Among 12 crystals of space group P222_1, one with a volume per atom of 20.008 Å³ (tolerance 0.900 Å³) is wanted. Candidates are calculated singly with PBE in VASP.

Known values of the mean atomic mass for the candidates:

```json
[
  {"candidate": "LiNbSO", "mean atomic mass (u)": 37},
  {"candidate": "AlInSbAs", "mean atomic mass (u)": 85},
  {"candidate": "CdHgSeS", "mean atomic mass (u)": 106},
  {"candidate": "GaInSbN", "mean atomic mass (u)": 80},
  {"candidate": "AlGa2InP4", "mean atomic mass (u)": 51},
  {"candidate": "GaInSbP", "mean atomic mass (u)": 84},
  {"candidate": "GaInSbAs", "mean atomic mass (u)": 95},
  {"candidate": "BPC2", "mean atomic mass (u)": 16},
  {"candidate": "BC2O", "mean atomic mass (u)": 13},
  {"candidate": "TiSi2Ge4Sn", "mean atomic mass (u)": 64},
  {"candidate": "HfSiSnO6", "mean atomic mass (u)": 47},
  {"candidate": "ZrWS4", "mean atomic mass (u)": 67}
]
```

In earlier results for crystals of space group P222_1, the volume per atom is mostly larger where the mean atomic mass is higher. The search relies on this within these crystals.

For AlInSbAs, the first candidate, the calculated volume per atom is 29.645 Å³. The result is above the target. We move to a lower mean atomic mass and try HfSiSnO6 (47 u), which gives 20.418 Å³. With this result, the sought crystal is found and the search is complete.